This part searches for a value of the biaxial strain in the (100) plane that brings the strain normal to the plane of BaSrO4 (Cmmm) to -0.440 %. Results within 0.050 % count as a match. The method is PBEsol, and the program is the unnamed code. Runs are possible only at the following settings: -1, -0.5, +0.5 and +1 %.

The search begins at -1 %. Here the result is 0.571 %.

So far the result is too high. Since a crystal that is stretched in a plane usually gets thinner across it, the next setting should be -0.5 %. The run with -0.5 % gives 0.282 %.

The last step was in the right direction. More of the same change is needed. The run at +0.5 % gives -0.273 %.

A straight line through the last two runs reaches the target at about +0.80 %. The nearest available setting is +1 %. It gives -0.538 %.

The target of -0.440 % cannot be met with the available settings. It lies between the results of the neighbours +0.5 % and +1 %. Both results are outside the tolerance. The nearest is +1 %, at -0.538 %. The target would be reached at about +0.82 % on a straight line between them.